**Pressure needed for a given change in volume per atom in BiSbTe2O2 (Cmmm)**

Which pressure gives BiSbTe2O2 (Cmmm) a change in volume per atom of -4.00 %, within 0.20 %? Runs with r2SCAN in the unnamed code settle it. Runs are possible only at the following settings: 1.5, 3, 4.5 and 6 GPa.

First run: 1.5 GPa, result -2.04 %. Starting at the extreme setting left a value that is too high. Every remaining setting lies on one side. The next run uses 4.5 GPa and gives -5.53 %. The last two results, joined by a straight line, hit the target at about 3.2 GPa. A run at 3 GPa, the nearest setting, gives -3.87 %. That result is close enough to -4.00 %. The search stops after three runs.